A search of crystals that contain oxygen for a given refractive index

Given 10 crystals that contain oxygen, we look for one whose refractive index equals 1.512 within 0.030, calculating candidates one by one with PBEsol in Quantum ESPRESSO. The geometries used here come from an earlier relaxation with PBE. Values of minimum direct gap for the candidates, known from earlier calculations, are given in the table.

```
candidate        minimum direct gap (eV)
SnO2 (I4_1/amd)                      1.5
HfO2 (P4_2/nmc)                      4.8
HfSiO4 (F-43m)                       4.9
TiSiO4 (F-43m)                       4.3
KNbO3 (R3m)                          3.3
KIO3 (R3m)                           2.5
SiO2 (Fd-3m)                         5.5
ZrSiO4 (F-43m)                       5.0
HfO2 (I4_1/amd)                      4.7
SrTiO3 (Amm2)                        2.5
```

For crystals that contain oxygen, earlier results indicate that the refractive index is mostly lower where the minimum direct gap is larger. The choice of candidates follows this trend.

1. Start with HfO2 (I4_1/amd). The result is 2.015.
2. This result is too high. A crystal with a larger minimum direct gap is tried next. That is SiO2, with a minimum direct gap of 5.5 eV. It gives 1.446.
3. The line through the two most recent results reaches the target near a minimum direct gap of 5.4 eV. We take ZrSiO4 (5.0 eV) and obtain 1.525.

This crystal is the one sought, and the search ends.